### Tuning the formation energy of LaSn3 (Cu3Au type) by varying the share of Sn replaced by Pb

For LaSn3 (Cu3Au type), which share of Sn replaced by Pb gives a formation energy of -0.4887 eV/atom, to within 0.0060 eV/atom? Calculations with PBE, run in Quantum ESPRESSO 7.5, will tell us. The runs are restricted to 0, 33.3, 66.7 and 100 %, and no other settings can be used.

A first run at 33.3 % yields -0.5267 eV/atom.

That value is too low, but a single run does not show in which direction to move. A second run at 0 % gives -0.5758 eV/atom.

A straight line through the last two runs reaches the target at about 59 %. The nearest available setting is 66.7 %, which gives -0.4846 eV/atom.

That is within the tolerance, so the search finishes after three runs.